To determine the share of Se replaced by S at which CdSe (wurtzite) attains a density of 5.07 g/cm³, within 0.05 g/cm³, a series of Stillinger-Weber calculations was carried out in LAMMPS 22 Jul 2025. Only the settings 0, 25, 50, 75 and 100 % can be examined, as the runs are restricted to these values.

Starting at 25 %, the calculation gives 5.54 g/cm³. The result lies above the target. To find out which way to go, a further run at 75 % was performed, which gives 5.08 g/cm³. This is close enough to the target of 5.07 g/cm³, and the search ended after two runs.